### Finding a target volume per atom among crystals of space group P-3m1

Among 12 crystals of space group P-3m1, we look for a volume per atom of 13.9 Å³. A deviation of up to 0.8 Å³ is accepted. Candidates are calculated one by one with PBEsol, using VASP 6.6.1.

Known in advance: the mean atomic mass of each candidate. Here it is:

\begin{tabular}{lr}
\hline
candidate & mean atomic mass (u) \\
\hline
RbH3O2 & 20 \\
Nb2N & 67 \\
RhB2N3 & 28 \\
MoS2 & 53 \\
GeSb4Te7 & 121 \\
Ge & 73 \\
CaCu2S2 & 46 \\
La2ScAs3 & 91 \\
YI & 108 \\
K2LiBr3 & 54 \\
Al3Ni2 & 40 \\
Mn & 55 \\
\hline
\end{tabular}

We use a trend from earlier results. In crystals of space group P-3m1, the volume per atom is mostly larger when the mean atomic mass is higher.

The first candidate is K2LiBr3. Its volume per atom comes out at 29.6 Å³.

This is too high. So the next crystal should have a lower mean atomic mass. We take RbH3O2, with mean atomic mass 20 u. It gives 10.3 Å³.

A straight line through the last two results puts the target at a mean atomic mass of about 26 u. Of the remaining candidates, RhB2N3 comes nearest (28 u). It gives 7.2 Å³.

For RhB2N3, the value moved the wrong way. The mean atomic mass alone does not decide the result. We continue. Since the result is too low, we choose a crystal with a higher mean atomic mass. This is MoS2, at 53 u. Its result is 17.4 Å³.

From a straight line through the two most recent points, a mean atomic mass of about 44 u is expected to meet the target. Among those left, CaCu2S2 (46 u) is nearest, and its result is 16.6 Å³.

Since the result is too high, we choose a crystal with a lower mean atomic mass. This is Al3Ni2, at 40 u. Its result is 13.5 Å³.

That matches the target. The search stops here.